The aim is a maximum atomic spin moment of 3.031 μB (tolerance 0.008 μB) for FeRuBi2O6 (C2/m), to be reached by varying the pressure. Calculations use LDA in SIESTA. Before the calculations, each crystal structure was relaxed with r2SCAN. No setting other than 0, 1.5, 3 and 4.5 GPa can be sampled.

Starting from 1.5 GPa, the calculation gives 3.138 μB. The value is too high. To learn which way to move, a second run at 3 GPa is made, giving 3.086 μB. Linear estimation from the two latest runs gives about 4.6 GPa. The nearest available setting is 4.5 GPa, which returns 3.030 μB. The result is close enough to the target of 3.031 μB, so no further runs are needed.